To find the pressure at which the lattice parameter a of AlNiCu (Imma) comes to 4.518 Å (within 0.002 Å), I ran LDA calculations in CP2K. As for the grid, it covers 0, 1.5, 3, 4.5 and 6 GPa and nothing in between, since no other settings could be run.

First try: 0 GPa, which gives 4.564 Å. The value so far is too high. Since pressure usually shortens the lattice parameters, the next setting to try is 3 GPa, which gave 4.540 Å. A straight line through the last two runs reaches the target at about 5.8 GPa. The nearest available setting is 6 GPa, which gives 4.518 Å. With that, the target is met within tolerance and no further runs are needed.

Below is each run mentioned above, listed in the order it was made.

| pressure (GPa) | a (Å) |
|---|---|
| 0 | 4.564 |
| 3 | 4.540 |
| 6 | 4.518 |